**Share of Te replaced by S required for a target lattice parameter a of Bi4Sb2Te9 (single layer)**

Calculations with PET-OMAD-S in UPET 0.3.1 determine the share of Te replaced by S at which the lattice parameter a of Bi4Sb2Te9 (single layer) comes to 4.1350 Å, within 0.0200 Å. The accessible settings are limited to 0, 33.3, 55.6, 77.8 and 100 %.

The first run, at 0 %, gives 4.3285 Å.

The first run used an extreme setting and gave a value that is too high, which leaves settings on one side only. The next is 55.6 %, giving 4.1284 Å. The target 4.1350 Å is met within the tolerance, which ends the search after two runs.